For TiMo7 (Cmmm) I look for the biaxial strain in the (100) plane that brings the mean nearest-neighbour distance to 2.695 Å, give or take 0.001 Å, using r2SCAN in VASP. Runs are possible at -3, -2, -1 and 0 % only, so I have to work with those points.

Run 1, at 0 %, gives 2.714 Å. The value so far is too high. Since stretching a crystal usually moves its atoms apart, I moved to -2 %, which gives 2.695 Å. That is within the tolerance, so I stop here after two runs.